# Finding the pressure that gives Al (fcc) a target transverse speed of sound

At which pressure does the transverse speed of sound of Al (fcc) reach 4.255 km/s, within 0.030 km/s? We answer this with PET-OMAD-S calculations in UPET. Keep in mind that runs are possible only at 0, 2.5, 5 and 10 GPa.

At 0 GPa, the starting point, the result is 3.668 km/s. The first run used a setting at one end of the range, and its value came out too low. That leaves only settings on one side, so the next run uses 2.5 GPa, which gives 3.801 km/s. A linear estimate from the last two runs puts the target near 11.0 GPa. We run at 10 GPa, the closest available setting, and get 4.258 km/s. Since this lies within the tolerance, we stop here.